## Search over share of Sn replaced by Si for a chosen lattice parameter a of SnS2 (I-42d)

The question is which share of Sn replaced by Si brings the lattice parameter a of SnS2 (I-42d) to 8.6414 Å, within 0.0300 Å. Each run uses PBE in VASP 6.6.1. The search is limited to runs at 0, 25, 50, 75 and 100 %.

At 75 %, the result is 8.1540 Å. The value falls short of the target, and the right direction is not yet clear. At 50 %, the result is 8.3168 Å. A straight line through the last two runs reaches the target at about 0 %. The nearest available setting, 0 %, gives 8.6509 Å. This is within tolerance of the target, 8.6414 Å, and the search ends after three runs.

Run log, in the order the calculations were made:

| share replaced (%) | a (Å) |
|---|---|
| 75 | 8.1540 |
| 50 | 8.3168 |
| 0 | 8.6509 |